The aim is to find, among 14 crystals of space group I-42m, one with a volume per atom of 25.0 Å³, within 0.8 Å³. We calculate the volume per atom for one candidate at a time with mBEEF in VASP 6.6.1. The table below gives the known mean atomic mass of each candidate.

```
candidate	mean atomic mass (u)
SrEuTi2O6	43.13
BaNa2SiS4	42.45
Al4SeCN2	28.37
AlCd2AgO4	52.96
BaNa2SiTe4	90.22
ZrSn3O8	47.95
MgCd2HgS4	72.24
SrCaTi2O6	31.94
Al4CN2O	20.49
BaNa2SiSe4	65.91
Zr3SnO8	43.36
Mn2AlAgO4	38.59
MgCu2SiS4	38.47
GaAgHg2Te4	136.15
```

For crystals of space group I-42m, earlier results point to a rule: a higher mean atomic mass usually means a larger volume per atom. That guides the choice of candidates. A first calculation for GaAgHg2Te4 gives a volume per atom of 32.6 Å³. The result is above the target, so the next candidate should have a lower mean atomic mass. BaNa2SiTe4, with 90.22 u, comes out at 36.0 Å³. Against the rule of thumb, BaNa2SiTe4 moved the result away from the target. The mean atomic mass clearly isn't the whole story, so the search goes on. Since that is too high, we pick ZrSn3O8, whose mean atomic mass is lower at 47.95 u. Its result is 11.5 Å³. A linear estimate from the last two results points to a mean atomic mass of about 71.24 u. The closest remaining candidate is MgCd2HgS4, at 72.24 u, and it gives 25.0 Å³. So this is the crystal we were looking for.